### Searching crystals of space group R3m for a target band gap

Among 11 crystals of space group R3m, you look for a band gap of 0.5 eV, with a tolerance of 0.1 eV. The calculations run one by one in the unnamed plane-wave code with LDA. The table gives the mean atomic mass, already known, for every candidate.

```
candidate  mean atomic mass (u)
AgNO3                        34
BaTiO3                       47
ScAlMgO4                     23
InGaZnO4                     45
ZrCl2                        54
C3N4                         13
GaInAs2                      84
Bi2Te2S                     141
MoSe2                        85
ZnS                          49
GeTe                        100
```

Past results for crystals of space group R3m guide the search. In these crystals a higher mean atomic mass mostly means a smaller band gap.

1. You start with ZnS, which gives 2.1 eV.
2. To bring the value down, you take GeTe, with a higher mean atomic mass (100 u), and obtain 0.5 eV.

That matches the target of 0.5 eV, and the search ends after two runs.